Our target is a Young's modulus of 70.89 GPa, with a tolerance of 4.00 GPa. The candidates are 10 crystals that contain zinc. We compute their Young's moduli one by one with PBEsol in SIESTA 5.4.2. Earlier calculations give the volume per atom of each candidate. The table below lists these values.

<table>
<tr><th>candidate</th><th>structure</th><th>volume per atom (Å³)</th></tr>
<tr><td>ZnCdSn2O4</td><td>P4/mmm</td><td>13.94</td></tr>
<tr><td>ZnPd3</td><td>Cmmm</td><td>14.16</td></tr>
<tr><td>Zn2Cd2GeSnO8</td><td>Pmm2</td><td>12.42</td></tr>
<tr><td>MgZnCdSnO4</td><td>Pmmm</td><td>12.48</td></tr>
<tr><td>Y4MgZnS8</td><td>F-43m</td><td>23.54</td></tr>
<tr><td>ZnBeO2</td><td>Pmn2_1</td><td>9.01</td></tr>
<tr><td>Li2Zn2SbP</td><td>P-4m2</td><td>18.00</td></tr>
<tr><td>Li4Zn4SbP3</td><td>P-43m</td><td>16.68</td></tr>
<tr><td>ZnIn2</td><td>fluorite</td><td>23.05</td></tr>
<tr><td>MgZnSn2O6</td><td>R3</td><td>11.59</td></tr>
</table>

For crystals that contain zinc, earlier results link the volume per atom to the Young's modulus. A larger volume per atom mostly comes with a lower Young's modulus. The search follows this trend.

Step 1: calculate ZnCdSn2O4. The result is 113.70 GPa. We are above the target. We therefore move to a larger volume per atom. The candidate Li2Zn2SbP has 18.00 Å³ and gives 102.96 GPa. This is too high. So we choose a crystal with a larger volume per atom: ZnIn2, with 23.05 Å³. It gives 44.31 GPa. Step one is to fix the range. By the search rule and the results so far, the volume per atom of the wanted crystal lies between 18.00 Å³ and 23.05 Å³. Step two is to compare the untried candidates with this range. No candidate falls within it. The closest result stays with ZnIn2, at 44.31 GPa.